The share of Se replaced by S at which the lattice parameter b of WMoSe4 (single layer) reaches 5.534 Å, within 0.020 Å, is sought here by calculations with Stillinger-Weber in LAMMPS. The settings considered here are restricted to 0, 25, 50, 75 and 100 %.

The search is begun at 50 %, where 5.562 Å is found.

The value is too high. To determine which way the setting should be changed, a further run is performed at 75 %, which gives 5.485 Å.

None of the available settings reproduces 5.534 Å within the tolerance. It lies between the values for the adjacent settings 50 % and 75 %, of which 50 % is the closer, with 5.562 Å. A straight line through both results reaches the target at approximately 59 %.